Search for a target bulk modulus among crystals of the NiAs type

Which of 8 crystals of the NiAs type has a bulk modulus of 178 GPa, within 6 GPa? To answer this, the bulk modulus is calculated for one candidate at a time with SevenNet-l3i5 in SevenNet 0.13.0.

Values of the mean nearest-neighbour distance, taken from earlier calculations, are shown for every candidate in the table.

```
candidate  mean nearest-neighbour distance (Å)
InP                                       2.79
SiSn                                      2.85
FeSi                                      2.35
InN                                       2.39
CuIr                                      2.67
TaAs                                      2.63
ScN                                       2.28
CoAs                                      2.41
```

Guided by earlier results for crystals of the NiAs type, in which a larger mean nearest-neighbour distance mostly came with a lower bulk modulus, the search picks its candidates accordingly. Calculation begins with CoAs, which gives 163 GPa. This is too low, so a crystal with a smaller mean nearest-neighbour distance comes next: FeSi, whose mean nearest-neighbour distance is 2.35 Å. It gives 225 GPa. A linear estimate puts the target at a mean nearest-neighbour distance of about 2.40 Å. Of the remaining crystals, InN is nearest, at 2.39 Å, and it yields 175 GPa. This crystal is therefore the one sought, and the search ends.